Using PBEsol in VASP, I searched for the biaxial strain in its plane at which the calculated maximum zone-centre phonon frequency without LO shift of GaSe (single layer) equals 309.5 cm⁻¹ to within 0.5 cm⁻¹. Calculations can be carried out only at the following settings: -0.8, 0, +0.8 and +1.6 %.

The initial calculation at +0.8 % resulted in 302.7 cm⁻¹. The result is too low, but one point cannot show the direction of change, so I added a run at -0.8 %. This gave 309.3 cm⁻¹. The result agrees with the target within the tolerance, and the search was complete after two runs.